We want the volume per atom of HfRuPb2O6 (I4/m) to be 12.467 Å³, give or take 0.040 Å³. The setting we change is the biaxial strain in the (110) plane. Each run is a PBEsol calculation in VASP. Keep the available settings in mind. They are -2.4, -1.2, 0, +1.2 and +2.4 %, and nothing in between.

The first try is at +2.4 %, and it gives 13.286 Å³. With the value too high, we look to what we know: stretching a crystal usually gives it more volume. This points to 0 %, which gives 12.855 Å³.

A straight line through the last two runs reaches the target at about -2.2 %. The nearest available setting is -2.4 %. It gives 12.444 Å³. That falls within the tolerance. We are done after three runs.